# Search for the biaxial strain in the (010) plane that gives La4AlCuO8 (C2/m) a target in-plane stress

At which biaxial strain in the (010) plane does La4AlCuO8 (C2/m) have an in-plane stress of 5.25 GPa? A deviation of up to 0.50 GPa is accepted. The search uses MACE-MPA-0 calculations run in MACE. Runs are possible only at the following settings: -2.4, -1.2, +1.2 and +2.4 %.

The search starts at +1.2 %. The result is 2.55 GPa.

Status: the value is too low. Known relation: more stretching needs more tensile stress. Next setting: +2.4 %. Result: 5.00 GPa. This lies within the tolerance. The search ends after two runs.